Which pressure gives Sn3Pb5Se8 (P2/m) the required density

We search for the pressure that brings the density of Sn3Pb5Se8 (P2/m) to 7.549 g/cm³ within 0.040 g/cm³, using r2SCAN in VASP. The setup permits calculations at 0, 1.5, 3 and 6 GPa and at no other settings.

The search begins at 0 GPa, which gives 7.319 g/cm³. The current result is too low, and pressure raises the density. The search therefore tries 1.5 GPa next and obtains 7.534 g/cm³. That meets the target of 7.549 g/cm³ within the tolerance, and the search stops.